At which pressure does the lattice parameter c of TiAlGeN (P-6m2) reach 15.56 Å, within 0.04 Å? We answer this with calculations using rev-vdW-DF2 in Quantum ESPRESSO 7.5. The available settings are 0, 1.5, 3 and 6 GPa, and runs can only be done at these values.

We start at 0 GPa and get 15.91 Å. The value so far is too high. Since pressure usually shortens the lattice parameters, the next run uses 3 GPa, and it gives 15.34 Å. With a straight line through the two latest results, we expect the target near 1.8 GPa. The nearest setting we have is 1.5 GPa, and there we get 15.58 Å. We have hit the target of 15.56 Å closely enough, so no more runs are needed. In total the search took three runs.